Goal: a band gap of 2.758 eV for GaAlN2 (P4/mmm), within 0.030 eV, by tuning the pressure. Calculations: GLLB-SC in GPAW. The structures are not relaxed at this level. I took them from a PBEsol relaxation done beforehand. I can only run the calculations at 0, 5, 10 and 20 GPa.

Run 1 at 10 GPa: 2.916 eV.

That is too high, and one run does not tell me which way to go, so I made a second run at 20 GPa. It gives 3.209 eV.

By a straight line through the last two results, the target lies at about 4.6 GPa. I ran the nearest setting, 5 GPa, and got 2.763 eV.

That matches 2.758 eV within tolerance. Done.

The table below collects the runs from this entry in the order I ran them.

| pressure (GPa) | band gap (eV) |
|---|---|
| 10 | 2.916 |
| 20 | 3.209 |
| 5 | 2.763 |